# The biaxial strain in its plane at which SnO (single layer) reaches a target minimum direct gap

This section searches for the biaxial strain in its plane that brings the minimum direct gap of SnO (single layer) to 2.5 eV, within 0.1 eV. All runs use PBEsol in SIESTA 5.4.2. We can only run the calculations at 0, +1.5, +3 and +6 %.

The first run, at 0 %, gives 3.1 eV. I start at one end of the range, and the result is too high. This leaves settings on one side only. With +1.5 %, the value becomes 2.8 eV.

Drawing a straight line through the last two results, we place the target at about +3.0 %. At +3 %, the nearest setting we can use, the result is 2.5 eV. This result, 2.5 eV at +3 %, lies close enough to 2.5 eV, and we stop after three runs.